Using PBEsol in VASP 6.6.1, candidates from 12 crystals that contain magnesium are calculated in turn to find a transverse speed of sound of 1.794 km/s, within 0.100 km/s.

From earlier calculations, volume per atom for each candidate is as follows.

```
candidate	structure	volume per atom (Å³)
MgCo3C	Pm-3m	10.367
Mg2TeSe	I-42d	29.547
Mg2Cd2TeS3	R3m	25.772
MgZnF4	I4_1md	11.282
MgTe	R3m	33.408
Mg6WSO12	R-3	10.142
MgZnCd2O4	P-4m2	13.915
MgCd	R-3m	21.264
MgCd2S3	Imm2	23.994
Mg4TeSeS2	P3m1	25.868
MgZn2Se3	P3m1	23.617
MgHgGe2As4	I-4	24.892
```

In crystals that contain magnesium, volume per atom is a useful guide, since earlier results mostly pair a larger volume per atom with a lower transverse speed of sound.

1. Mg6WSO12 is calculated first and gives 4.181 km/s.
2. That is too high, so the next candidate should have a larger volume per atom: Mg2TeSe, with 29.547 Å³, which gives 1.919 km/s.
3. A linear estimate from the last two results points to a volume per atom near 30.619 Å³. The closest remaining candidate is MgTe, at 33.408 Å³, which gives 1.734 km/s.

Close enough to 1.794 km/s, so this crystal is the one looked for.